Which of the 15 crystals of four elements reaches a degree of spin polarisation near the Fermi level of 91.2 %, within 3.0 %, follows from calculations with r2SCAN+rVV10 in VASP, run for one candidate at a time. The geometries rest on a prior relaxation with r2SCAN, a different method from the one used for the values. The table below gives the known mean atomic mass for all candidates.

| candidate | structure | mean atomic mass (u) |
|---|---|---|
| Al4CoPtRh2 | Cmmm | 71.0 |
| HfTiTaO6 | Imm2 | 55.9 |
| Al4CoCu2Pt | Cmmm | 61.1 |
| ZrCr2CN2 | I4mm | 39.2 |
| Sr2RuSnO6 | P4/mmm | 49.1 |
| Zn2CdCuO4 | P3m1 | 46.3 |
| Ba2ZrRuO6 | P4/mmm | 56.3 |
| Sr2TiRuO6 | I4/m | 42.0 |
| Al4CoPtRh2 | P4/mmm | 71.0 |
| Ca2ZrRuO6 | P4/mmm | 36.8 |
| CrNiPdPt | P2/m | 103.0 |
| Cs2NaVCl6 | Fm-3m | 55.2 |
| Mn2AlCo4Ge | P4/mmm | 55.7 |
| LaSc2TiO6 | R3 | 37.3 |
| Sr2ZrRuO6 | P4/mmm | 46.4 |

The search relies on a trend from earlier results for crystals of four elements: where the mean atomic mass is higher, the degree of spin polarisation near the Fermi level is mostly lower.

The search starts with Mn2AlCo4Ge, whose degree of spin polarisation near the Fermi level comes out at 62.4 %. That is too low, so the next candidate has a lower mean atomic mass: ZrCr2CN2, with a mean atomic mass of 39.2 u. It gives 65.4 %. Too low. A candidate with a lower mean atomic mass follows, namely Ca2ZrRuO6 at 36.8 u, and yields 89.7 %. This crystal is the one the search looks for, so the search stops here.